Target: a formation energy of -1.38 eV/atom, with a tolerance of 0.05 eV/atom, from a pool of 13 crystals of space group P-3m1. We calculate candidates one by one with PET-MAD-S 1.6 in UPET. Here is the mean atomic mass of every candidate, which we know beforehand.

| candidate | mean atomic mass (u) |
|---|---|
| K2PtC2 | 59.46 |
| Ti3WN4 | 47.93 |
| Hf2TaC3 | 95.66 |
| SrCaCd4Sb4 | 106.44 |
| ZrTi2C3 | 37.17 |
| Hg6Te5Se | 160.04 |
| NbMo3N4 | 54.60 |
| Cu2AuCl3 | 71.74 |
| CdSn2Te3 | 122.10 |
| SrHfI2 | 129.98 |
| InBi2N3 | 95.80 |
| Ba2Ag2BiAs | 129.05 |
| Sc2VN3 | 30.48 |

The choice follows a trend seen for crystals of space group P-3m1. Earlier results show that a higher mean atomic mass mostly comes with a higher formation energy. For Cu2AuCl3, the first candidate, the formation energy is -0.29 eV/atom. Since that is too high, we choose Sc2VN3, with a lower mean atomic mass of 30.48 u, and obtain -1.88 eV/atom. The linear estimate from the last two results is a mean atomic mass of about 43.45 u. Of those left, Ti3WN4 is nearest at 47.93 u: -1.40 eV/atom. This is the crystal we were after, found after three runs.